This part of the work searches over pressure for ScRu (CsCl type) until its change in volume per atom matches -5.10 % to within 0.30 %, using PBE calculations in Quantum ESPRESSO 7.5. We can carry out the calculations at 4, 8, 12 and 16 GPa, and at no other settings.

We started at 4 GPa and got -2.62 %.

A value that is too high from the very end of the range narrows things down to one side. Our next run therefore used 8 GPa, and it returned -4.96 %. This meets the target of -5.10 % within the tolerance, and the search is finished.